The aim is to find, among 11 crystals that contain niobium, a crystal whose formation energy is -2.0548 eV/atom within 0.0700 eV/atom. We calculate one candidate after another, using PBEsol in Quantum ESPRESSO.

For each candidate, the mean nearest-neighbour distance is available from previous calculations and is listed below.

| candidate | structure | mean nearest-neighbour distance (Å) |
|---|---|---|
| Nb7V | I4/mmm | 2.790 |
| NbAsO4 | Pna2_1 | 1.856 |
| Ti3NbC4 | Pm-3m | 2.168 |
| ZrNbC | R3m | 2.205 |
| TaNbMo2 | Pmmm | 2.740 |
| Nb3Al2WC2 | P3m1 | 2.314 |
| Nb3Al2Mo3 | R32 | 2.582 |
| Zr2Ti2NbN5 | C2/m | 2.138 |
| TaNb2N3 | P-3m1 | 2.181 |
| TaNbMo2 | Cmm2 | 2.699 |
| TiNb3Al2Ru6 | P-3m1 | 2.646 |

Earlier results for crystals that contain niobium show that those with a larger mean nearest-neighbour distance mostly have a higher formation energy, and we use this to guide the choice.

The first candidate is Nb3Al2WC2, and its formation energy comes out as -0.4661 eV/atom. That is too high, so next comes a crystal with a smaller mean nearest-neighbour distance: NbAsO4, whose mean nearest-neighbour distance is 1.856 Å. It gives -2.0714 eV/atom. Its value matches the target of -2.0548 eV/atom within the tolerance, so this is the crystal the search was meant to find.